To find the pressure at which TiSi2O6 (C2) has a lattice parameter b of 4.546 Å, within 0.020 Å, a series of PBE calculations was run in CP2K. Runs can be performed at 0, 2.5, 5, 7.5 and 10 GPa, and at no settings in between.

The first run, at 0 GPa, gives 4.981 Å.

At this point the result is too high. It is known that pressure usually shortens the lattice parameters. This points the search toward 2.5 GPa, where the value is 4.814 Å.

A linear estimate from the last two results places the target near 6.5 GPa, so the next run is at 7.5 GPa, the closest available setting. It yields 4.620 Å.

A straight line through the last two runs reaches the target at about 9.4 GPa. The nearest available setting is 10 GPa, which gives 4.559 Å.

The value is close enough to the target, and the search ends after four runs.